### Ti (hcp): finding the right pressure for a target density of states near the Fermi level

Goal for Ti (hcp): find the pressure at which its density of states near the Fermi level reaches 1.04 states/eV per atom, within 0.01 states/eV per atom. We calculate this with PBE in Quantum ESPRESSO 7.5. The available settings are limited to 0, 5, 10 and 15 GPa, and the answer must be sought among these.

First run at 0 GPa: 1.08 states/eV per atom. Since the first run already used an extreme setting and its value was too high, the search can only move one way. 5 GPa is next and gives 1.04 states/eV per atom. That is within the tolerance, so the search stops here after two runs.